We set out to find which of 10 films with (010) faces has an ionisation energy of 7.3 eV, within 0.1 eV, calculating the ionisation energy with LDA in GPAW for one candidate at a time. The table below lists the mean nearest-neighbour distance of the candidates, taken from calculations carried out earlier.

| candidate | crystal structure | film | mean nearest-neighbour distance (Å) |
|---|---|---|---|
| In3As2P(010) | Imm2 | 12.7 Å | 2.542 |
| BaSnS2(010) | P2_1/c | 11.9 Å | 2.661 |
| BaZn2As2(010) | Pnma | 4.2 Å | 2.539 |
| PdPtSe2S2(010) | P2_1/c | 5.6 Å | 2.263 |
| NbAlO4(010) | Cmmm | 9.7 Å | 1.884 |
| Al2In2As3P(010) | Cm | 6.1 Å | 2.436 |
| AlIn3As4(010) | Cm | 8.4 Å | 2.511 |
| Ga3AlAs4(010) | Cm | 4.0 Å | 2.382 |
| Ga3AsP2(010) | Imm2 | 17.5 Å | 2.358 |
| Ge2SiN4(010) | P2_1/m | 7.5 Å | 1.738 |

Since earlier work on films with (010) faces found that a larger mean nearest-neighbour distance usually accompanies a lower ionisation energy, the candidates were chosen with this in mind. A first calculation, for Al2In2As3P(010), yielded an ionisation energy of 5.4 eV. As that fell short of the target, NbAlO4(010) followed, a crystal with a smaller mean nearest-neighbour distance (1.884 Å), and it gave 7.4 eV. That matches the target of 7.3 eV, and the search was complete.